### Screening crystals that contain indium for one particular formation energy

Here are 14 crystals that contain indium. We want one whose formation energy comes to -1.0809 eV/atom, within 0.1000 eV/atom. Candidates are calculated one after another with r2SCAN in GPAW 26.7.0. Each candidate comes with a known mean atomic mass:

| candidate | structure | mean atomic mass (u) |
|---|---|---|
| Al3InO6 | R3 | 29.2 |
| ScAl2InS6 | Cm | 40.6 |
| Al8In2Sb5P5 | Cm | 60.5 |
| AlInCu2O4 | P2/m | 41.6 |
| Ga3InSb4 | P-43m | 101.4 |
| InCdCuO3 | P3m1 | 56.5 |
| YInCu2 | Heusler | 82.7 |
| In3Cu2Sn | Amm2 | 98.4 |
| In3WMo2O12 | C2/m | 50.7 |
| AlGaInSb3 | Cc | 96.1 |
| InCu7O4 | C2/m | 52.0 |
| InAg4Au2Sn | P3m1 | 132.4 |
| Al3InBi3As | Cm | 112.2 |
| ScInO3 | R-3 | 41.6 |

Past calculations on crystals that contain indium point to a trend. A higher mean atomic mass mostly comes with a higher formation energy. This guides the choice of candidates.

The first candidate is ScInO3. Its formation energy comes out at -2.8213 eV/atom. This is below the target. A candidate with a higher mean atomic mass should help, and AlGaInSb3 has one, at 96.1 u. Its result is -0.2529 eV/atom. Drawing a straight line through the last two results suggests a mean atomic mass of about 78.5 u. Next is YInCu2, which comes nearest with 82.7 u. It returns -0.3886 eV/atom. The result is too high. The next pick is InCdCuO3, with a lower mean atomic mass of 56.5 u. It returns -1.0774 eV/atom. The result falls within the tolerance. This is the crystal the search set out to find.